Finding the biaxial strain in the (010) plane that gives CaCO3 (Pnma) a wanted volume per atom

The task: find the biaxial strain in the (010) plane at which CaCO3 (Pnma) has a volume per atom of 12.739 Å³, to within 0.020 Å³. Each run is a PET-OMat-S calculation in UPET. Keep in mind that runs can be done at -1, 0, +1 and +2 % and nowhere in between.

A first run at +1 % gives 13.068 Å³.

The value is too high. Since stretching a crystal usually gives it more volume, the next setting to try is −1 %, which gives 12.738 Å³.

That is close enough to the target of 12.739 Å³, and we are done after two runs.